This section looks for an elastic constant C11 of 201.61 GPa, within 10.00 GPa, among 12 crystals of space group R3m. We compute the elastic constant C11 of each candidate separately, with PET-OMat-S in UPET 0.3.1. Earlier calculations give the volume per atom of each candidate. The table lists these values.

```
candidate    volume per atom (Å³)
MgZn3Cd3Se7                  26.7
CuGeTeS                      20.0
CoNiRu2Si8                   14.2
AlGa2In2P5                   23.0
Co3Ni2Pd2                    12.3
Hf2TaNbC2N2                  11.6
CaHfPN                       16.7
Co3Ni3Pt                     11.8
NbSiCN                        9.7
Mg2Pb3Se2S3                  24.3
MgIn3Pt2                     22.2
Cd5Hg2S7                     26.4
```

The choice follows a trend seen in earlier results for crystals of space group R3m. Those with a larger volume per atom mostly have a lower elastic constant C11.

The search begins with MgIn3Pt2, which gives an elastic constant C11 of 111.86 GPa. The result is too low. We turn to a smaller volume per atom and choose CaHfPN (16.7 Å³). It yields 185.00 GPa. A straight line through the last two results puts the target at a volume per atom of about 15.5 Å³. Of the crystals left, CoNiRu2Si8 comes nearest, with 14.2 Å³. It gives 195.64 GPa. This crystal meets the target of 201.61 GPa. No more candidates need testing.